The question is which of 13 crystals that contain niobium has a formation energy of −0.502 eV/atom, within 0.050 eV/atom. I calculated candidates one at a time using PET-OMat-S in UPET 0.3.1.

Earlier calculations already give the mean nearest-neighbour distance for all candidates. Here they are:

| candidate | structure | mean nearest-neighbour distance (Å) |
|---|---|---|
| HfNb3N4 | R-3m | 2.225 |
| Nb2ZnSe6 | P4_2/mnm | 2.561 |
| Zr3Nb3C4 | P3m1 | 2.226 |
| Ta3Nb3W2 | Pmmm | 2.828 |
| Ti3Nb2Cu5 | P3m1 | 2.659 |
| Zr2Nb4C3 | P-3m1 | 2.228 |
| Ti3Nb3Al2C4 | P-3m1 | 2.273 |
| Nb3Si4As2 | C222 | 2.593 |
| HfTi2NbN4 | C2/m | 2.143 |
| TaNbN2 | Pbcm | 2.209 |
| TaNb4N5 | P-6m2 | 2.239 |
| ZrNbC2 | P-6m2 | 2.316 |
| Nb2InCoS2 | Pm | 2.359 |

For crystals that contain niobium, earlier results point to a pattern: a larger mean nearest-neighbour distance usually comes with a higher formation energy. That is what I went by here. First candidate: HfTi2NbN4, with −1.585 eV/atom. Since the result is below the target, I picked Nb3Si4As2, with a larger mean nearest-neighbour distance of 2.593 Å. Its result is −0.422 eV/atom. From a linear estimate over the last two runs, the mean nearest-neighbour distance should be about 2.562 Å. The closest remaining candidate is Nb2ZnSe6 at 2.561 Å, which gives −0.478 eV/atom. This crystal is the match, and the search is finished after three runs.